The goal is a bulk modulus of 279 GPa, with a tolerance of 7 GPa. We go through 10 crystals of space group P4/mmm one at a time and calculate the bulk modulus with PBEsol in VASP.

Earlier calculations provide the following values of the mean nearest-neighbour distance for the candidates.

| candidate | mean nearest-neighbour distance (Å) |
|---|---|
| BaNa2IN | 2.71 |
| Ba2ScTaO6 | 2.18 |
| HfVN2 | 2.16 |
| Y3Zn2Cu | 3.01 |
| TaWSi2Ge2 | 2.65 |
| Sr2CaPbO | 2.70 |
| CsPbBr2Cl | 3.11 |
| TiNb3 | 2.81 |
| KLiI2 | 3.29 |
| HgZnTe2 | 2.92 |

Earlier results for crystals of space group P4/mmm show that those with a larger mean nearest-neighbour distance mostly have a lower bulk modulus. This guides the choice of the next candidate.

1. We start with TaWSi2Ge2, which gives 195 GPa.
2. Too low, so we turn to Ba2ScTaO6, whose mean nearest-neighbour distance of 2.18 Å is smaller. It gives 159 GPa.
3. The result for Ba2ScTaO6 moves away from the target, against the rule of thumb, so the mean nearest-neighbour distance does not decide the outcome alone. The search continues. To bring the result up toward the target, we choose a smaller mean nearest-neighbour distance: HfVN2 with 2.16 Å, giving 274 GPa.

The search therefore ends with this crystal as the one sought.